The question here is at which biaxial strain in the (001) plane the density of HfNb3O8 (Immm) reaches 6.741 g/cm³, within 0.020 g/cm³. It is answered with PBE calculations in Quantum ESPRESSO. For this question the available runs cover -3, -2, -1 and 0 % only.

The opening run is made at 0 % and comes out at 6.643 g/cm³. The value so far is too low, and since stretching a crystal usually lowers its density, the next setting to try is -1 %, which gives 6.743 g/cm³. The value is close enough to the target of 6.741 g/cm³, which ends the search after two runs. If one interpolates between the runs, the point where the value is exactly 6.741 g/cm³ lies near -0.98 %.